The goal is a density of 9.671 g/cm³, within 0.200 g/cm³, among 9 crystals that contain carbon. The candidates are calculated one by one with PBEsol in CP2K.

We already have the mean atomic mass for all candidates, and it is listed here.

```
candidate        mean atomic mass (u)
TaNbPC (P-6m2)                     79
Si2Pb3C3 (P3m1)                    89
ZrSiSnC (P3m1)                     63
TiSi4C5 (R3m)                      22
ZrHf2PC (R3m)                      98
Si5Ge2SnC4 (Pm)                    38
TiTaC2 (R-3m)                      63
TiNbCN (R3m)                       42
HfC (P6_3mc)                       95
```

Among crystals that contain carbon, a higher mean atomic mass has mostly gone together with a higher density in earlier results. We use this to choose the next candidate. A first calculation for ZrSiSnC gives a density of 5.411 g/cm³. Below target. The next choice is ZrHf2PC, with a higher mean atomic mass of 98 u. Its result is 9.659 g/cm³. With this result the search is complete, as this crystal is the one we set out to find.